Using VASP 6.6.1 with PBEsol, the search determines the pressure at which the density of Ba3ZrTi2O9 (P4mm) equals 6.365 g/cm³, within a tolerance of 0.020 g/cm³. No runs can be made between the listed settings, which are 0, 5, 10 and 15 GPa.

The search begins at 0 GPa, where the calculation gives 6.188 g/cm³. It is known that pressure raises the density. With the value so far too low, the workflow continues on the side this indicates and calculates 5 GPa, which yields 6.369 g/cm³. With this, the target of 6.365 g/cm³ is met within the tolerance, and no further runs are needed.